Calculations with PET-OMat-S in UPET are used to find the biaxial strain in the (0001) plane at which the mean nearest-neighbour distance of ZrSi (NiAs type) is 2.766 Å, within 0.002 Å. Within the present scheme, calculations are possible exclusively at -1.6, -0.8, 0, +0.8 and +1.6 %.

The search begins at 0 %, where the value is 2.756 Å. The current value is too low. It is known that stretching a crystal usually moves its atoms apart. The search therefore moves to +0.8 %, which yields 2.765 Å. With this result inside the tolerance, the search ends.